Search among crystals of two elements for a given density

Which of 13 crystals of two elements has a density of 2.0 g/cm³, within 0.4 g/cm³? The density is calculated for one candidate at a time with PBE in VASP. The mean atomic mass of each candidate is already known and is listed below.

| candidate | structure | mean atomic mass (u) |
|---|---|---|
| Sc2Br | I-4m2 | 57 |
| InAs | rock salt | 95 |
| AsSe4 | Im-3m | 78 |
| BeS | P4_2/ncm | 21 |
| B2I3 | R-3c | 80 |
| Mg4S | P-43m | 26 |
| SnF | P1 | 69 |
| MoSe3 | ReO3 type | 83 |
| TaW4 | I4/m | 183 |
| NdHf | CsCl type | 161 |
| Hg6H | Cmmm | 172 |
| ZrB2 | Cmmm | 38 |
| NbCu2 | fluorite | 73 |

Among crystals of two elements, a higher mean atomic mass has mostly gone with a higher density in earlier results, and the choice is guided by this.

The first candidate is ZrB2, with a density of 4.3 g/cm³. With the result above the target, BeS follows, having a mean atomic mass of 21 u, which is lower. Its result is 2.0 g/cm³. As the value meets the target of 2.0 g/cm³ within the tolerance, the search ends with this crystal.